# Finding the pressure that gives TiSi2 (Fddd) the wanted lattice parameter c

Goal: the pressure that brings the lattice parameter c of TiSi2 (Fddd) to 8.30 Å, within 0.01 Å. Each run is a calculation with LDA in Quantum ESPRESSO 7.5. The setup allows runs at 0, 4, 8 and 12 GPa, with no settings in between or beyond these.

The run at 0 GPa comes out at 8.44 Å. So far the result is too high. It is known that pressure usually shortens the lattice parameters. That points to 4 GPa as the next setting, and it gives 8.39 Å.

A linear estimate from the last two points puts the target near 11.2 GPa. I run at 12 GPa, the closest setting, and get 8.30 Å. This meets the target of 8.30 Å within the tolerance, which ends the search.